Using GFN1-xTB in tblite 0.8.0, I searched for the pressure at which Zr3HfS8 (P-4m2) has a density of 5.045 g/cm³, within 0.020 g/cm³. The answer has to come from runs at 0, 1.5, 3 and 6 GPa, as I cannot run at any other setting.

I started at 0 GPa, which gives 4.660 g/cm³. So far the value is too low. Since pressure raises the density, I moved to 1.5 GPa, which gives 4.769 g/cm³. Taking the last two runs and joining them by a straight line gives about 5.3 GPa for the target. Running 6 GPa, the closest available, gives 5.050 g/cm³. The result meets the target of 5.045 g/cm³ within the tolerance, so the search ends after three runs.